The aim is to find the pressure at which the mean nearest-neighbour distance of KLaO2 (R-3m) reaches 2.54 Å, within 0.01 Å. Calculations with r2SCAN in VASP are used. Results can be obtained for 0, 2.5, 5 and 7.5 GPa, but not for intermediate or other settings.

A first run at 0 GPa gives 2.56 Å. As the value is too high and pressure usually brings the atoms closer together, the next run uses 2.5 GPa. The result is 2.54 Å. The result is within tolerance, which ends the search after two runs.